The biaxial strain in the (001) plane at which the in-plane stress of In2Ge2O7 (Fd-3m) reaches 8.831 GPa, within 0.900 GPa, is sought by calculations with r2SCAN in VASP 6.6.1. Calculations are available for -2, -1, +1 and +2 % only.

The search is started at -1 %, which gives -4.795 GPa. The result is too low, and more stretching needs more tensile stress. The next setting is therefore +2 %, for which 8.617 GPa is obtained. This result lies within the tolerance, so no further runs are made.